Searching crystals that contain scandium for a target density

We have 11 crystals that contain scandium and want one whose density is 5.67 g/cm³, give or take 0.10 g/cm³. The density is calculated with PBE+D3(BJ) in VASP 6.6.1, one candidate at a time. The table gives the known mean atomic mass of each candidate.

| candidate | structure | mean atomic mass (u) |
|---|---|---|
| ScTa2BiSe8 | P2 | 103.97 |
| Sc2SbAsTe2Se4 | Pm | 85.77 |
| ScInGeS | P3m1 | 66.12 |
| ScAgSeO | Pmm2 | 61.95 |
| ScVAs2I2 | Cm | 83.26 |
| ScGa2AsP2 | P-6m2 | 53.55 |
| Sc2Sb2Te3S3 | Cm | 81.24 |
| LiScH2F2 | R3m | 15.32 |
| ScB2N3 | P-6m2 | 18.10 |
| Sc2As2Te3 | R-3m | 88.94 |
| ScSbTeSe2 | P2/m | 90.45 |

Among crystals that contain scandium, a higher mean atomic mass has mostly gone with a higher density in earlier results, so that is our guide here. Starting with Sc2As2Te3, we get a density of 5.85 g/cm³. Too high. Going to a lower mean atomic mass, we tried Sc2SbAsTe2Se4 (85.77 u) and got 5.66 g/cm³. This is the one we were looking for, found after two runs.